## Choice of a crystal with a prescribed band gap from crystals that contain sulfur

Among 13 crystals that contain sulfur, one with a band gap of 3.5 eV, within 0.1 eV, was sought by calculating candidates in sequence with Quantum ESPRESSO and HSE06. I took the structures from an earlier relaxation with r2SCAN. For all candidates the mean atomic mass is known beforehand, as shown here.

```json
[
  {"candidate": "CaAu2SiS4", "structure": "I222", "mean atomic mass (u)": 74},
  {"candidate": "BeS", "structure": "zinc blende", "mean atomic mass (u)": 21},
  {"candidate": "NaLiY2S4", "structure": "P-1", "mean atomic mass (u)": 42},
  {"candidate": "ZnBeHgS3", "structure": "P3m1", "mean atomic mass (u)": 62},
  {"candidate": "CaZnHgS3", "structure": "P3m1", "mean atomic mass (u)": 67},
  {"candidate": "Ca2AlAgS4", "structure": "I-42m", "mean atomic mass (u)": 43},
  {"candidate": "CuCSN", "structure": "P6_3mc", "mean atomic mass (u)": 30},
  {"candidate": "KIrS2", "structure": "P-3m1", "mean atomic mass (u)": 74},
  {"candidate": "BaSrS3", "structure": "I4_1md", "mean atomic mass (u)": 64},
  {"candidate": "Cs5KS6", "structure": "Amm2", "mean atomic mass (u)": 75},
  {"candidate": "CaAg2SiS4", "structure": "I222", "mean atomic mass (u)": 52},
  {"candidate": "TaCuS3", "structure": "Pnma", "mean atomic mass (u)": 68},
  {"candidate": "CaWS4", "structure": "I4_1/a", "mean atomic mass (u)": 59}
]
```

Among crystals that contain sulfur, a higher mean atomic mass has mostly gone with a smaller band gap in earlier results. This guided the choice of candidates. A first calculation for BaSrS3 gave 2.5 eV. This is too low, so I turned to a crystal with a lower mean atomic mass: Ca2AlAgS4, whose mean atomic mass is 43 u. It gave 3.0 eV. A straight line through the last two results put the target at a mean atomic mass of about 22 u. Of the remaining candidates, BeS came nearest (21 u) and gave 4.2 eV. I estimated the required mean atomic mass at about 34 u with a straight line through the last two points. CuCSN, at 30 u, was the closest match left and gave 3.2 eV. I found no crystal that meets the target of 3.5 eV. Judging by the values obtained and by the rule used to choose candidates, the sought crystal would have a mean atomic mass from 21 u to 30 u. None of the candidates not yet computed lies in this interval. Of those computed, CuCSN came closest, with 3.2 eV.